This search looked for the strain along [0001] under uniaxial stress at which Al2In3P5 (R3m) had a minimum direct gap of 1.18 eV, within 0.01 eV. All runs used PBE+D3(BJ) in Quantum ESPRESSO 7.5. All structures used here had first been relaxed with PBEsol. The available settings were 0, +0.8, +1.6 and +2.4 %, and no runs were made at other values.

We started at 0 %, which gave 1.24 eV.

The first result, obtained at the end of the available range, was too high. Only one direction was left to search, and +0.8 % was tried next. It gave 1.18 eV. This was within the tolerance, and the search ended there.